## Search over biaxial strain in the (0001) plane for a given volume per atom of WS2 (P6_3/mmc)

For WS2 (P6_3/mmc), the biaxial strain in the (0001) plane is sought at which the volume per atom equals 16.42 Å³ within 0.07 Å³. The search uses GFN1-xTB as implemented in tblite. Runs may be carried out at -2.4, -1.2, 0, +1.2 and +2.4 %, and at no other settings.

The search begins at 0 %, where the value is 17.07 Å³. The value so far is too high. Since stretching a crystal usually gives it more volume, the next setting lies on the side this indicates, and -2.4 % gives 16.40 Å³. The result is within tolerance, which concludes the search. If the runs are interpolated, 16.42 Å³ itself would be reached at about -2.33 %.